# Tuning the biaxial strain in the (11-20) plane to reach a chosen density in CoO (R-3m)

Take CoO (R-3m). We change its biaxial strain in the (11-20) plane until the density is 6.972 g/cm³, within 0.010 g/cm³. The calculations are PBEsol, done in Quantum ESPRESSO. There are runs at -2, -1, 0, +1 and +2 %. Those are the only settings we can use.

The first run is at 0 %. It gives 7.109 g/cm³. The value came out too high. What we know is that stretching a crystal usually lowers its density. So +1 % is the sensible next step. It gives 7.042 g/cm³. From a straight line through the last two runs, the target sits at roughly +2.0 %. Running at +2 %, the closest option, gives 6.969 g/cm³. That result falls inside the tolerance. The search ends here, with three runs in total.

Below is the full list of runs. Each row is one run, in the order it was made.

| strain (%) | density (g/cm³) |
|---|---|
| 0 | 7.109 |
| 1 | 7.042 |
| 2 | 6.969 |